Using GPAW 26.7.0 with PBEsol, we search for the thickness of a film with (11-20) faces at which Hf2AsP (P6_3/mmc) has a work function of 4.105 eV, to within 0.004 eV. Runs can be done at 3.7, 5.5, 7.4 and 9.2 Å, but not at any setting in between or beyond.

Our starting point is 3.7 Å, which gives 4.677 eV. The first run used the setting at one end of the range, and its value came out too high. That leaves only settings on one side, so the next run uses 5.5 Å. It gives 4.116 eV.

The last step went the right way but not far enough, so the next run is at 9.2 Å, further on. It gives 4.006 eV. The runs at 5.5 Å and 9.2 Å fall on either side of the target. A run at 7.4 Å, in between, gives 4.105 eV. That meets the target of 4.105 eV. The search is complete after four runs.

The table below lists every run described above, in the order in which they were made.

```
thickness (Å)	work function (eV)
3.7	4.677
5.5	4.116
9.2	4.006
7.4	4.105
```